**Which thickness of a film with (001) faces gives SiO2 (rutile) the right ionisation energy**

So, for SiO2 (rutile): which thickness of a film with (001) faces brings its ionisation energy to 6.70 eV, to within 0.03 eV? We'll work it out with PBE, using SIESTA. The structures themselves were relaxed beforehand with PBEsol. We can only run it at 5.4, 6.7, 8.1 and 9.4 Å, so those are the settings to pick from.

Starting at 5.4 Å, we get 7.95 eV. Too high on the first try, and that was at the end of the range, so there is nothing further in that direction. We go to 8.1 Å, which comes out at 6.71 eV. This result meets the target within the tolerance, and with two runs made, we're finished.